Here we search 14 crystals of three elements for a minimum direct gap of 5.0 eV, to within 0.1 eV. Each candidate is calculated in turn with PBE0, using VASP. Structure relaxation was done separately, with PBEsol, ahead of the calculations reported here. The table below gives the known mean atomic mass of each candidate.

```
candidate	mean atomic mass (u)
AlPSe4 (I-4)	62.31
KZnSb (P-6m2)	75.41
SnSiO4 (Pmmm)	35.13
VInO4 (I4_1/amd)	38.29
GaIn3Sb4 (P-43m)	112.65
Zn5Se2S3 (R3m)	58.10
TaCu3Te4 (P-43m)	110.25
MgCdTe2 (I-42d)	97.98
K2BaS2 (P-3m1)	55.93
VGaO4 (P-42_1m)	30.78
Cs2PtI6 (Fm-3m)	135.81
YVO4 (I4_1/a)	33.97
ZrSi2O6 (C222)	27.04
GeSnO3 (cubic perovskite)	47.87
```

The choice is guided by a trend seen earlier for crystals of three elements: those with a higher mean atomic mass tend to have a smaller minimum direct gap. First up is ZrSi2O6, which gives 7.7 eV. Above target. Next is KZnSb, chosen for its higher mean atomic mass (75.41 u), and it gives 2.1 eV. Joining the last two results with a straight line suggests a mean atomic mass near 50.36 u. Among those left, GeSnO3 is nearest with 47.87 u. It comes out at 4.2 eV. Using a linear estimate, a mean atomic mass of about 37.38 u should hit the target. The best match left is VInO4, with 38.29 u, and its result is 4.9 eV. This crystal fits the target, and the search ends here.